Setting biaxial strain in the (0001) plane for a target volume per atom in LaNi3 (R-3m)

The question is at which biaxial strain in the (0001) plane the volume per atom of LaNi3 (R-3m) reaches 15.292 Å³, within 0.010 Å³. Calculations with CHGNet 0.3.0 in the chgnet package answer it. Each run must use one of the settings -1, -0.5, 0, +0.5 and +1 %.

The first run, at 0 %, gives 15.353 Å³. The value so far is too high. It is known that stretching a crystal usually gives it more volume. The next setting is chosen on the side this points to. That setting is -0.5 %. It gives 15.290 Å³. This lies within the tolerance, and the search ends.